Here we search 12 crystals that contain barium for a Young's modulus of 63 GPa, allowing 9 GPa. The calculations use MACE-MPA-0 in MACE and treat one candidate at a time.

Before starting, it helps to recall the volume per atom of the candidates, known from earlier calculations:

\begin{tabular}{lrr}
\hline
candidate & structure & volume per atom (Å³) \\
\hline
BaCaTi2O6 & Cmcm & 12.411 \\
BaZrAl2O6 & P4/mmm & 10.875 \\
Ba2NbRuO6 & Fm-3m & 13.850 \\
CsBaI3 & Cmcm & 54.975 \\
BaMnS3 & P6\_3/mmc & 22.066 \\
BaCoPdAs2 & I-4m2 & 21.752 \\
BaMnPbSb & Imm2 & 32.300 \\
Ba2TiPbO6 & P4mm & 15.047 \\
BaSrCd2As4O14 & P1 & 14.986 \\
Ba2ZrTiO6 & P4/mmm & 14.240 \\
Ba3CaSb2O & P4/mmm & 42.416 \\
Ba2ZrHfN4 & P4mm & 18.560 \\
\hline
\end{tabular}

The choice is guided by what earlier results show for crystals that contain barium. Within this group, a larger volume per atom mostly comes with a lower Young's modulus.

The calculation for Ba2ZrTiO6 comes first and gives 229 GPa.

The result is above the target. We therefore choose a candidate with a larger volume per atom, namely Ba3CaSb2O at 42.416 Å³, and obtain 18 GPa.

The last two results give a linear estimate. The target should lie at a volume per atom of about 36.407 Å³. Among those left, BaMnPbSb is closest at 32.300 Å³. It yields 39 GPa.

From a linear estimate based on the last two runs, the target should lie at a volume per atom near 20.739 Å³. The closest candidate left is BaCoPdAs2, with 21.752 Å³. Its result is 62 GPa.

The result lies within the tolerance, which makes this the crystal sought. No further candidates need to be checked.